In this section I look among 9 films with (100) faces for one whose net spin moment per atom is 0.4 μB, to within 0.1 μB. Each candidate was calculated in turn with RPBE, using SIESTA. Before these calculations, I relaxed the structures with a different method, PBEsol.

From earlier calculations, the density of states near the Fermi level of each candidate is already known. I list these values in the following table.

| candidate | crystal structure | film | DOS within 0.2 eV of the Fermi level (states/eV per atom) |
|---|---|---|---|
| Ni4Pt(100) | C2/m | 10.8 Å | 1.604 |
| VO2(100) | P4_2/mnm | 4.5 Å | 0.377 |
| Mn2Sb(100) | P4/nmm | 9.7 Å | 1.021 |
| CoNiRu(100) | P2_1/m | 8.7 Å | 1.544 |
| Mn2FeSn(100) | Ama2 | 4.2 Å | 0.932 |
| Sr2NbRuO6(100) | I4/m | 11.1 Å | 0.303 |
| NbVO4(100) | I-4m2 | 3.9 Å | 0.407 |
| Mn2Fe2Co(100) | C2/m | 5.7 Å | 1.231 |
| TiNbO4(100) | I-4m2 | 5.9 Å | 0.357 |

My choice is guided by earlier results for films with (100) faces, in which those with a higher density of states near the Fermi level mostly also show a larger net spin moment per atom.

I began with CoNiRu(100), for which the net spin moment per atom comes out as 0.8 μB. Since the value exceeds the target, the next candidate should have a lower density of states near the Fermi level. I chose Mn2Sb(100) (1.021 states/eV per atom) and obtained 1.7 μB. Contrary to expectation, Mn2Sb(100) moves the result away from the target. The density of states near the Fermi level is thus only a partial guide, but I keep to the search. As the value is too high, I went on to TiNbO4(100), whose density of states near the Fermi level of 0.357 states/eV per atom is lower. The calculation gives 0.0 μB. A straight line through the last two results puts the target at a density of states near the Fermi level of about 0.513 states/eV per atom. Of the remaining candidates, NbVO4(100) comes nearest, at 0.407 states/eV per atom, and it gives 0.3 μB. This is the crystal I was looking for, so the search ends here, after four runs.